We set out to find which share of Sn replaced by Sb gives SnO (P4/nmm) a density of states near the Fermi level of 0.063 states/eV per atom, within 0.009 states/eV per atom, by calculating with LDA in GPAW 26.7.0. Each structure had first been relaxed with rev-vdW-DF2, a separate method from that used for the calculations themselves. The calculations can only be run at a fixed set of settings, however: 0, 6.25, 12.5 and 25 %.

We begin at 12.5 %, which yields 0.121 states/eV per atom. This is above the target, but one run alone cannot say in which direction to move. A second run at 6.25 % gives 0.066 states/eV per atom. This falls within the tolerance of the target, and the search ends after two runs.